I search for the biaxial strain in the (001) plane that gives K4NaCl5 (C2/m) a band gap of 5.04 eV, within 0.01 eV. The runs use PBE in GPAW. The available runs cover -2, -1, 0, +1 and +2 %, with nothing in between.

At 0 %, the first run comes out at 5.01 eV. The value is too low. With only one run I cannot tell the direction, so I try +2 % next and get 4.88 eV. Wrong direction, so -1 %, on the other side, is next. It gives 5.04 eV. It falls within the tolerance, which ends the search after three runs.